Target: a volume per atom of 20.8 Å³ for Ge (diamond), within 0.1 Å³. The share of Ge replaced by Si is varied, and each run is calculated with PBEsol in GPAW 26.7.0. Only the settings 0, 12.5, 62.5, 75 and 100 % are accessible to the calculations.

We start at 100 % and obtain 20.1 Å³. With the value of the first run too low at the extreme setting, the search can proceed in one direction only. It continues with 62.5 %, giving 21.1 Å³.

By linear estimate from the last two runs, the target lies at about 74 %. The run at 75 %, the nearest setting available, gives 20.8 Å³. The result is within tolerance, which ends the search after three runs.